The question is simple to state: what thickness of a film with (110) faces gives AlCo (CsCl type) a density of states near the Fermi level of 0.47 states/eV per atom, to within 0.02 states/eV per atom? Calculations with LDA in SIESTA 5.4.2 provide the answer. The settings at which I am able to carry out runs are 5.9, 7.9, 9.9 and 11.9 Å.

The first run, at 7.9 Å, gives 0.70 states/eV per atom. The value so far is too high, but I do not yet know which way to go. A second run at 9.9 Å gives 0.56 states/eV per atom.

The change was in the right direction, though not large enough. A run further on, at 11.9 Å, yields 0.48 states/eV per atom. With this I have reached 0.47 states/eV per atom within the tolerance, after three runs in all.